For SnPb2S3 (I4/mmm), the density depends on the strain along [001] under uniaxial stress. Using PBE in VASP 6.6.1, we search for the strain along [001] under uniaxial stress that gives 6.547 g/cm³, within 0.008 g/cm³. Consider only -1.5, -0.75, 0, +0.75 and +1.5 %, since runs at any other setting are not possible here.

At -0.75 %, the calculation yields 6.623 g/cm³. The current result is too high. It is known that stretching a crystal usually lowers its density. The search therefore moves to 0 %, which gives 6.584 g/cm³. A straight line through the last two runs reaches the target at about +0.71 %. The nearest available setting is +0.75 %, which gives 6.546 g/cm³. Since this agrees with the target 6.547 g/cm³ within the tolerance, the search stops here.